Locating the share of Cd replaced by Mg that yields a desired effective electron mass for Cd6Te5Se (P31m)

For Cd6Te5Se (P31m), we vary the share of Cd replaced by Mg until the effective electron mass matches 0.084 mₑ to within 0.005 mₑ, calculated with PBE in VASP. No setting other than 16.7, 50, 83.3 and 100 % can be sampled.

Starting from 83.3 %, the calculation gives 0.164 mₑ. The value is too high. To learn which way to move, a second run at 100 % is made, giving 0.179 mₑ. The wrong direction was taken, so the next run lies on the other side, at 16.7 %. It gives 0.082 mₑ. The search is complete after three runs, since this value matches the target within the tolerance. By interpolation, the setting for exactly 0.084 mₑ is about 18.3 %.